At which biaxial strain in the (001) plane does the density of BAs (zinc blende) reach 5.301 g/cm³, within 0.020 g/cm³? This section answers the question with PBEsol calculations in Quantum ESPRESSO. Calculations are available only at -2.4, -1.2, 0, +1.2 and +2.4 %.

At 0 %, the starting point, the value is 5.212 g/cm³. It is known that stretching a crystal usually lowers its density. Given a result that is too low, the search continued with −2.4 %, which gave 5.404 g/cm³. A straight line through the previous two results crosses the target at about −1.1 %. Taking the nearest available setting, −1.2 %, yields 5.306 g/cm³. This lies within the tolerance, and the search ends after three runs.